At which share of Mg replaced by Zn does the band gap of MgO (rock salt) reach 2.631 eV, within 0.100 eV? Calculations with HSE06 in VASP 6.6.1 answer this. The structures were relaxed beforehand with PBEsol. Each run must use one of the following settings: 0, 25, 50, 75 and 100 %.

A first run at 25 % yields 4.135 eV. The value is too high. With only one run the direction is unknown, so the next run probes 50 % and gives 3.426 eV. Drawing a straight line through the last two runs puts the target at about 78 %. The run at 75 %, nearest to it, gives 2.972 eV. From a straight line through the last two results, the target lies near 94 %. At 100 %, the closest available setting, the result is 2.668 eV. The tolerance is met, which completes the search after four runs.